This section looks for a minimum direct gap of 3.51 eV, to within 0.20 eV, among 11 crystals that contain aluminium. The minimum direct gap of each candidate is computed separately with WC in FLEUR. The crystal structures were relaxed beforehand with HSE06.

For all candidates, the mean atomic mass is known in advance:

| candidate | mean atomic mass (u) |
|---|---|
| Sr2NbAlO6 (Fm-3m) | 39 |
| Al2CuAsTe2 (I-4m2) | 75 |
| YAlIn2N4 (Cmmm) | 50 |
| LaLuAl2O6 (P4/mmm) | 46 |
| AlAgS2 (I-42d) | 50 |
| AlN (rock salt) | 20 |
| AlBiO3 (R-3c) | 57 |
| ZnAl2Te4 (P-42m) | 90 |
| LiAl2AgTe4 (I-4) | 85 |
| Al2CuAsS2 (I-4m2) | 43 |
| Al2O3 (R-3c) | 20 |

For crystals that contain aluminium, earlier results indicate that the minimum direct gap is mostly smaller where the mean atomic mass is higher. The choice of candidates follows this.

1. The first candidate is AlBiO3, with a minimum direct gap of 2.68 eV.
2. The result falls short of the target. The next candidate therefore has a lower mean atomic mass: LaLuAl2O6 (46 u), which gives 3.39 eV.

With a result inside the tolerance, this is the crystal sought, found after two runs.